The density across crystals of space group P-3m1 that contain tellurium and the search for a chosen value

Which of 10 crystals of space group P-3m1 that contain tellurium reaches a density of 7.297 g/cm³, within 0.100 g/cm³? To answer this, the density is calculated with rev-vdW-DF2 in VASP 6.6.1, one candidate after another. The table below lists the candidates together with their mean atomic mass, which is already known.

| candidate | mean atomic mass (u) |
|---|---|
| Zr3Te2Se4 | 93.9 |
| WTeS | 114.5 |
| Ga4TeSe3 | 80.4 |
| Ga2Ge2Te5 | 102.5 |
| Mo3Te2Se4 | 95.4 |
| GeSb4Te6S | 113.1 |
| Mo2SnTe6 | 119.6 |
| Ti3Te2Se4 | 79.4 |
| Hf3Te2Se4 | 123.0 |
| ReTeS | 115.3 |

Earlier results for crystals of space group P-3m1 that contain tellurium show that those with a higher mean atomic mass mostly have a higher density, and this trend guides the choice of candidates. For the first candidate, GeSb4Te6S, the result is 6.168 g/cm³. Since this is too low, a crystal with a higher mean atomic mass is taken next: Mo2SnTe6, with a mean atomic mass of 119.6 u, which gives 7.337 g/cm³. The search therefore ends with this crystal, which matches the target of 7.297 g/cm³ after two runs.